## Finding the strain along [1-100] under uniaxial stress that gives ZnS (P6_3mc) a chosen minimum direct gap

Our task is to find the strain along [1-100] under uniaxial stress at which ZnS (P6_3mc) has a minimum direct gap of 2.04 eV, within 0.01 eV. Calculations with PBEsol, run in GPAW, will answer it. We can carry out runs at -3, -2, -1 and 0 % and at no other settings.

We begin at 0 % and obtain 2.10 eV. An extreme setting was used first, and it produced a value above what we want. The search can only go one way from there. The next run, with −2 %, gives 2.04 eV. This meets the tolerance, and no further runs are needed.